We have 12 crystals that contain tin. We look for one with a minimum direct gap of 1.1 eV, within 0.2 eV. Each candidate is calculated separately with GLLB-SC, using GPAW 26.7.0. Structure relaxation was done earlier, with PBEsol.

For every candidate we already know the mean atomic mass. The table gives it.

```
candidate          structure  mean atomic mass (u)
Ge2SnTe3                  Cm                107.80
Sn2SeS3                 Ima2                 68.76
TiZn2SnO6                 R3                 39.33
MgSnO2                  R-3m                 43.75
Ga2SnO4                 Ama2                 46.02
HfSnO3      cubic perovskite                 69.04
SiGe5Sn3C9              P31m                 47.53
HfSnO4                  Cmmm                 60.20
MgSnO3                   R3c                 38.20
Si2Ge3Sn                C222                 65.46
Cd2Sn2SeS3                Cm                 79.67
SrSnO3      cubic perovskite                 50.87
```

Among crystals that contain tin, a higher mean atomic mass mostly goes with a smaller minimum direct gap. This is known from earlier results, and it guides our choice. Start with TiZn2SnO6. Its minimum direct gap is 4.8 eV. The value is above the target. The next candidate should have a higher mean atomic mass. We take Cd2Sn2SeS3, whose mean atomic mass is 79.67 u. The result is 1.0 eV. This matches the target of 1.1 eV, so this crystal is the answer.